A target Debye temperature among crystals that contain arsenic

Calculations with PET-OMAD-S in UPET search 13 crystals that contain arsenic for a Debye temperature of 305.07 K, within 7.00 K. One candidate is calculated at a time. Earlier calculations give the volume per atom of each candidate. The table below lists them.

```
candidate	volume per atom (Å³)
Ga2In3As3P2 (R3m)	24.9
AlGa3SbAs3 (P3m1)	24.2
GaIn3As3N (Pm)	23.2
Al2In2SbAs3 (R3m)	27.1
In2CdSnAs3P (Cc)	27.4
Al4As3N (P-43m)	19.0
Al3SbAs2 (Cm)	24.9
AlB4Sb3As2 (Imm2)	17.8
Al2Ga2InAs5 (R3m)	23.9
In3SbAsP (Cm)	29.1
Sc4SbAs3 (Pm-3m)	21.1
Mg2SiSnAs4 (I-4)	25.4
Al2GaAs2P (Cm)	22.0
```

For crystals that contain arsenic, earlier results link a larger volume per atom with a lower Debye temperature in most cases. The choice of the next candidate followed this rule. The search begins with Al2In2SbAs3, which gives 265.15 K. This falls short of the target. Ga2In3As3P2 is chosen next, since its volume per atom of 24.9 Å³ is smaller. The result is 276.65 K. A straight line through the last two results puts the target at a volume per atom of about 19.5 Å³. Of the remaining candidates, Al4As3N comes nearest, with 19.0 Å³. It gives 423.66 K. A linear estimate from the last two results gives a volume per atom of about 23.8 Å³. The closest remaining crystal is Al2Ga2InAs5, at 23.9 Å³. Its result is 301.94 K. This crystal is therefore the one sought.